The target is an ionisation energy of 4.93 eV, within 0.08 eV. The candidates are 13 films that contain tin. One candidate at a time is calculated with r2SCAN in the unnamed plane-wave code.

The table below lists one value per candidate. That value is the band gap, taken from earlier calculations.

```
candidate	crystal structure	film	band gap (eV)
SnPbO3(110)	Cmcm	9.3 Å	2.10
Sr2ZrSnO6(100)	P4/mbm	11.6 Å	2.96
ThPdSn(110)	half-Heusler	9.5 Å	0.24
Ba2Sn3O8(110)	C2/m	11.4 Å	2.56
GeSn5C4(11-20)	R3m	3.7 Å	0.89
CaSnO3(10-11)	R-3	18.2 Å	2.77
Sn3N4(0001)	P6_3/m	8.7 Å	0.33
SiSn(10-10)	wurtzite	3.7 Å, H-capped	1.70
Ge3Sn(10-10)	P-3m1	3.6 Å, H-capped	1.38
Si3Sn(11-20)	P3m1	8.0 Å, H-capped	1.75
SnSiO4(010)	Cmmm	6.4 Å	2.37
SrSnS3(010)	Pnma	3.9 Å	3.02
Be5Sn5Sb4P6(110)	–	10 Å, Sb at the surface	0.60
```

This search draws on earlier results for films that contain tin. In those, the ionisation energy was mostly higher when the band gap was larger. The next candidate is chosen accordingly. The search starts with Ba2Sn3O8(110). The result is 5.09 eV. This is above the target. The next candidate should have a smaller band gap. The choice is SnPbO3(110) (2.10 eV), which gives 5.56 eV. The calculation for SnPbO3(110) did not bring the target closer. Clearly the band gap does not decide alone. The search continues. Since the result is too high, SiSn(10-10) comes next. Its band gap of 1.70 eV is smaller. The calculation gives 5.03 eV. The value is too high. The search moves to a smaller band gap. For Ge3Sn(10-10), with 1.38 eV, the result is 4.86 eV. This crystal is the one that was looked for.